The question is which pressure brings the density of Cd4SiSnO8 (P2/m) to 7.09 g/cm³, within 0.01 g/cm³. Calculations with LAK in VASP 6.6.1 answer it. The available settings are 0, 1.5, 3, 4.5 and 6 GPa. No others can be run.

The first run, at 0 GPa, gives 7.01 g/cm³. The value so far is too low. It is known that pressure raises the density. This points to 1.5 GPa. The run there gave 7.08 g/cm³. The result lies within the tolerance. No further runs are needed.